Finding the biaxial strain in the (0001) plane that gives Ti3Mo3Si2C4 (P3m1) a chosen mean nearest-neighbour distance

The mean nearest-neighbour distance of Ti3Mo3Si2C4 (P3m1) is to be brought to 2.196 Å, within 0.001 Å, by choosing the biaxial strain in the (0001) plane. PBEsol calculations in GPAW are used. The possible settings are -0.8, 0, +0.8 and +1.6 %. Values between them were not calculated.

At 0 %, the first result is 2.188 Å.

So far the value was too low. The search moved to +1.6 % because stretching a crystal usually moves its atoms apart. This run gave 2.196 Å. The value is within the tolerance of the target, so the search stopped.